Calculations with PBEsol in Quantum ESPRESSO are used to find the biaxial strain in the (10-10) plane at which the in-plane stress of Ta2NbN3 (P-6) comes to −13.5 GPa, allowing a deviation of 1.0 GPa. Only the settings -2, -1, +1 and +2 % are accessible to calculation.

The first run, at +2 %, gives 12.0 GPa.

The next run uses −1 % and gives −6.6 GPa. This setting was chosen because the value so far was too high, and more stretching needs more tensile stress.

According to a straight line through the last two points, the target lies at about −2.1 %. Of the available settings, −2 % is nearest. It yields −13.6 GPa.

The deviation from the target is within the tolerance, and the search ends here.

All runs discussed in this entry are summarised in the table below, in chronological order.

\begin{tabular}{lr}
\hline
strain (\%) & in-plane stress (GPa) \\
\hline
2 & 12.0 \\
-1 & -6.6 \\
-2 & -13.6 \\
\hline
\end{tabular}